# Finding the biaxial strain in the (001) plane that sets the volume per atom of Ti4VCN4 (Immm)

Which biaxial strain in the (001) plane brings the volume per atom of Ti4VCN4 (Immm) to 9.358 Å³ within 0.010 Å³? Runs with r2SCAN in VASP answer this. The search is limited to -1.5, -1, -0.5 and 0 %. Runs at other settings are not possible.

A first calculation at 0 % returns 9.448 Å³. The value so far is too high. Since stretching a crystal usually gives it more volume, the next setting is −1 %. It gives 9.317 Å³. From the last two runs, a straight line hits the target at roughly −0.69 %. At −0.5 %, the closest setting, the result is 9.382 Å³. We found no setting within the tolerance. The target of 9.358 Å³ lies between the values for −1 % and −0.5 %. Of these, −0.5 % is closer, at 9.382 Å³. Interpolating between the two gives roughly −0.68 %.

The following table gives every run in sequence.

| strain (%) | volume per atom (Å³) |
|---|---|
| 0 | 9.448 |
| −1 | 9.317 |
| −0.5 | 9.382 |